This section describes a search for the biaxial strain in the (001) plane at which the calculated density of TaNbP2 (Imm2) equals 8.92 g/cm³ within 0.02 g/cm³. All runs used PBE as implemented in GPAW 26.7.0. Runs are available at -2, -1, 0, +1 and +2 % and at no other settings.

Starting at 0 %, we obtain 8.74 g/cm³. Given that stretching a crystal usually lowers its density, and that the value found so far is too low, the search continues at -1 %. The result there is 8.83 g/cm³.

From the last two runs, a linear estimate puts the target at approximately -2.0 %. At -2 %, the closest available setting, the value is 8.92 g/cm³. As this falls within the tolerance, the search stops, having taken three runs in total.